Finding the pressure at which Ca (fcc) reaches a target lattice parameter a

At which pressure does the lattice parameter a of Ca (fcc) reach 5.285 Å, within 0.020 Å? Calculations with r2SCAN+D3(BJ) in GPAW are used to find it. The choice of setting is restricted to 0, 1.5, 3 and 6 GPa.

Starting at 0 GPa gives 5.529 Å.

Pressure usually shortens the lattice parameters. With the value too high, 3 GPa is the next setting, and it yields 5.293 Å.

This is within the tolerance, and the search ends after two runs.